Question: at which share of Mg replaced by Au does the lattice parameter c of Mg2In (P-62m) reach 3.4079 Å, within 0.0060 Å? The answer is obtained from PET-OMat-S calculations in UPET. Calculations are available only at 0, 5.56, 8.33 and 16.67 %.

Starting at 8.33 %, the value obtained is 3.3782 Å. Below target, direction unknown. A second run at 0 % gives 3.4263 Å. By a linear estimate from the two latest runs, the target lies at about 3.2 %. The run is made at 5.56 %, the nearest possible setting, and gives 3.3948 Å. Between the adjacent settings 0 % and 5.56 % the result passes the target 3.4079 Å, but neither value is within the tolerance. The nearest result belongs to 5.56 % and is 3.3948 Å. Interpolating linearly, the target would be reached at about 3.2 %.